This record asks which of 17 crystals that contain germanium has a longitudinal speed of sound of 7.0 km/s, to within 0.1 km/s. The longitudinal speed of sound is calculated for one candidate at a time with LDA in CP2K.

Values of volume per atom from earlier calculations are listed for every candidate below.

```
candidate,structure,volume per atom (Å³)
Ge2SnTe2Se,P3m1,25.91
ZnGeSe2,R-3m,19.43
Ge2TeS,R-3m,21.83
GeTe,rock salt,25.54
SiGe4Sn3,P-43m,25.39
Fe3Ge2,P-6m2,12.66
Si5Ge,P3m1,19.90
Si4Ge5Sn,I-4,21.71
Si2Ge3Pb,Imm2,23.01
Ge4TeSe3,R3m,22.74
GeC,rock salt,9.86
Ge4Sn,I-4m2,23.96
SiGe2Pb,Pmm2,24.62
GeBi2Te2Se2,R-3m,27.20
SiGe7,P-43m,21.51
Ge2SeS,R-3m,19.75
Si3GeSn2,Imm2,23.86
```

Earlier results for crystals that contain germanium show that those with a larger volume per atom mostly have a lower longitudinal speed of sound, and this guided the choice of candidates.

Starting with Fe3Ge2, the calculated longitudinal speed of sound is 5.9 km/s. Too low. Moving to a smaller volume per atom, the search takes GeC, at 9.86 Å³, which returns 7.0 km/s. The search ends with this crystal, whose result is within the tolerance.